Our question: at what pressure does the volume per atom of Y2ScAlO6 (P-6m2) reach 12.12 Å³, within 0.02 Å³? We answer it with PBEsol calculations in VASP. We can only run the calculation at a fixed set of settings. These are 0, 1.5, 3 and 6 GPa.

First try: 0 GPa. This gives 12.52 Å³. Physics tells us that pressure lowers the volume per atom. The value is too high, so we step to 3 GPa. The result is 12.31 Å³. Fit a straight line to the last two points. The target falls at roughly 5.7 GPa. So we run at 6 GPa, the nearest setting. We get 12.12 Å³. This is within the tolerance, and the search ends. In total we made three runs.